We look for the thickness of a film with (001) faces that brings the mean nearest-neighbour distance of SiO2 (rutile) to 1.719 Å, with a tolerance of 0.002 Å. Each run uses PBEsol in VASP. You can run the calculation only at 4, 6.7, 9.4 and 12.1 Å.

A first calculation at 4 Å gives 1.661 Å. The first value is too low, and the setting behind it already lies at the edge of the range. The remaining candidates all lie on one side, and 6.7 Å comes next. It yields 1.707 Å. Still short of the target, you push on to 9.4 Å. The result is 1.720 Å. This lies within the tolerance, so the search stops.